**Which pressure gives Ni3Ge (Cu3Au type) the product of resistivity and mean free path we want?**

The goal is to find the pressure that brings the product of resistivity and mean free path of Ni3Ge (Cu3Au type) to 24.823 ×10⁻¹⁶ Ω m², with a tolerance of 0.050 ×10⁻¹⁶ Ω m². Each run is a PBEsol calculation in VASP 6.6.1. The settings you can choose from are 0, 4, 8 and 12 GPa, and nothing in between can be run.

Starting at 0 GPa, we obtain 25.616 ×10⁻¹⁶ Ω m². Our first run sat at the end of the range of settings, and its value came out too high. Only settings on one side remain, so we try 8 GPa next, which gives 24.841 ×10⁻¹⁶ Ω m². With 24.841 ×10⁻¹⁶ Ω m² at 8 GPa, the target of 24.823 ×10⁻¹⁶ Ω m² is met after two runs.